Screening crystals of space group P-3m1 that contain chlorine by band gap

This search goes through 9 crystals of space group P-3m1 that contain chlorine to find one with a band gap of 1.9 eV, within 0.1 eV. Candidates are calculated one by one with PBEsol, using VASP. Each candidate's mean nearest-neighbour distance is known from earlier calculations. The values are:

| candidate | mean nearest-neighbour distance (Å) |
|---|---|
| K3BrCl2 | 3.1580 |
| KTlCl2 | 3.1357 |
| Cs2BrCl | 3.5154 |
| Cs3P2Cl9 | 2.5926 |
| Rb2ZnCuCl6 | 2.6264 |
| K2NaCl3 | 2.9843 |
| Rb2CuBiCl6 | 2.7583 |
| Cs3As2Cl9 | 2.6860 |
| Li2CuCl3 | 2.5170 |

To decide which candidate to try, we use what is known about crystals of space group P-3m1 that contain chlorine. Earlier results show that those with a larger mean nearest-neighbour distance mostly have a larger band gap.

The first candidate is Cs3As2Cl9. Its band gap comes out as 2.4 eV. Too high. Following the rule of thumb, we pick Cs3P2Cl9, with a smaller mean nearest-neighbour distance of 2.5926 Å. The result is 2.0 eV. This result is within the tolerance, so this is the crystal being sought.